### A search of crystals of four elements for a prescribed density

Calculations with PET-OMat-S in UPET 0.3.1 are used to find, among 8 crystals of four elements, one with a density of 4.412 g/cm³ within 0.090 g/cm³. Each calculation treats a single candidate.

The mean atomic mass of each candidate is already known and is listed in the following table.

\begin{tabular}{lrr}
\hline
candidate & structure & mean atomic mass (u) \\
\hline
AlB5P2N4 & Cm & 17 \\
CsGaRe2O6 & P4/mmm & 67 \\
BaZnTeSe & R3m & 102 \\
Ti2CoNiSi2 & P2\_1/m & 45 \\
Mg2VMnO6 & P4/mmm & 25 \\
CaFeSbF & P4/nmm & 59 \\
Li6VBr7Cl & I4mm & 46 \\
Nb4Zn3Al6Si3 & Pmm2 & 51 \\
\hline
\end{tabular}

Within crystals of four elements, those with a higher mean atomic mass have in earlier results mostly shown a higher density. The next candidate is chosen with this in mind.

Starting with CsGaRe2O6, one obtains 8.096 g/cm³. Since the value is too high, the search moves to a lower mean atomic mass and takes AlB5P2N4 (17 u), which yields 2.561 g/cm³. A straight line through the two latest results reaches the target at a mean atomic mass near 34 u. With 25 u, Mg2VMnO6 is the nearest remaining candidate and gives 3.849 g/cm³. The value lies below the target. Choosing a higher mean atomic mass, the next candidate is Ti2CoNiSi2 at 45 u, giving 5.688 g/cm³. For the target of 4.412 g/cm³, the required mean atomic mass lies between 25 u and 45 u, as follows from the results collected and the rule applied in the search. No untried candidate has a mean atomic mass within these bounds, so the search closes with no match. The closest result was that of Mg2VMnO6, 3.849 g/cm³.